## The pressure required for a set minimum optical phonon frequency in TiH2 (fluorite)

Exercise: at which pressure does the minimum optical phonon frequency of TiH2 (fluorite) reach 1194.34 cm⁻¹, within 4.00 cm⁻¹? We answer this with PET-OMAD-S calculations in UPET. Consider only 0, 2, 4 and 6 GPa, since runs at any other setting are not possible here.

A first calculation at 0 GPa gives 1183.05 cm⁻¹. At the outermost setting the value is too low. The remaining candidates all lie on one side, and the next is 4 GPa. This run gives 1229.93 cm⁻¹. Between 0 GPa and 4 GPa the value passes the target, so the next setting is 2 GPa. The result is 1204.30 cm⁻¹. The settings 0 GPa and 2 GPa are neighbours, and the target 1194.34 cm⁻¹ lies between their results, but neither result is within the tolerance. The closer of the two is 2 GPa, with 1204.30 cm⁻¹. Linear interpolation between the two results reaches the target at about 1.1 GPa.